To establish the pressure that gives SnO2 (rutile) a mean nearest-neighbour distance of 2.0583 Å (tolerance 0.0010 Å), a series of PET-OMAD-S calculations was performed with UPET 0.3.1. Runs are available at 0, 1.5, 3 and 6 GPa and at no other settings.

At 0 GPa, the initial run gave a value of 2.0667 Å. The next setting, 3 GPa, was selected on physical grounds: the value so far was too high, and pressure usually brings the atoms closer together. This run gave 2.0512 Å. From a linear estimate through the last two runs, the target should be reached at roughly 1.6 GPa. At 1.5 GPa, the closest accessible setting, the value was 2.0587 Å. With this value inside the tolerance, the search was concluded.